### Tuning the maximum zone-centre phonon frequency without LO shift of TiAl (P4/mmm) by pressure

For TiAl (P4/mmm), I need the pressure that brings the maximum zone-centre phonon frequency without LO shift to 344.19 cm⁻¹, within 4.00 cm⁻¹. The runs use LDA in CP2K. Only 0, 5, 10, 15 and 20 GPa can be computed, so I stay with those.

First run, at 0 GPa: 317.51 cm⁻¹. I started at one end of the available settings and the value was too low. Every remaining setting lies on one side. With 5 GPa the value is 341.63 cm⁻¹. This result is within the tolerance, so no further runs are needed.